**Target volume per atom: candidates among crystals of space group C2/m**

Using Quantum ESPRESSO with PBEsol, we calculate the volume per atom of 15 crystals of space group C2/m one by one until one comes to 17.444 Å³, within 0.300 Å³. For every candidate, the mean atomic mass is known beforehand and given below.

```
candidate   mean atomic mass (u)
Pd4SiGe                    87.73
Zr4CN3                     52.37
Mg2GeSnO6                  33.59
YScO3                      36.37
HfTi4N5                    44.00
Na3Ti2CoO6                 26.64
InBiO3                     74.36
Na6LiAuS4                  39.17
Ni3Sn4                     92.99
NaLiMgGeO4                 23.86
Ba2LaNbO6                  60.25
ScGa2Cu3O6                 39.25
Zr3Si2O10                  32.66
Ni5Pt                      81.42
Mg2SiGeO6                  24.53
```

Earlier results for crystals of space group C2/m show that those with a higher mean atomic mass mostly have a larger volume per atom. This guides the choice of candidates. The first candidate is Mg2SiGeO6, and its volume per atom comes out as 8.687 Å³. To raise the value, the next candidate has a higher mean atomic mass. This is Ni5Pt at 81.42 u, giving 11.316 Å³. Since the value is below the target, we turn to Ni3Sn4, with a higher mean atomic mass of 92.99 u. It returns 17.446 Å³. With 17.446 Å³, Ni3Sn4 reaches the target of 17.444 Å³ after three runs.